Share of In replaced by Al required for a given formation energy of In6WO12 (R-3)

The question is which share of In replaced by Al gives In6WO12 (R-3) a formation energy of -1.863 eV/atom, allowing 0.050 eV/atom. It is settled by PBE calculations in VASP 6.6.1. The data cover the settings 0, 16.7, 50, 83.3 and 100 % and no others.

A first calculation at 83.3 % returns -2.517 eV/atom.

The result falls short of the target. To find the direction, a second run follows at 50 % and yields -2.150 eV/atom.

Drawing a straight line through the two latest results puts the target near 24 %. At 16.7 %, the nearest setting, the result is -1.840 eV/atom.

That result meets the target of -1.863 eV/atom within the tolerance, so no further runs are needed.